### Finding the biaxial strain in the (0001) plane that gives B2PN (R3m) the wanted in-plane stress

At which biaxial strain in the (0001) plane does the in-plane stress of B2PN (R3m) reach −7.72 GPa, within 0.70 GPa? We answer this with calculations using GFN1-xTB in tblite 0.8.0. One practical point before we go on: calculations can be done only at -1.5, -0.75, +0.75 and +1.5 %.

At +0.75 %, the first calculation gives 3.36 GPa.
So far the value is too high. Here some physics helps: more stretching needs more tensile stress. Following that, we try −1.5 % and get −7.63 GPa.
We have hit the target of −7.72 GPa closely enough, so no more runs are needed. In total the search took two runs.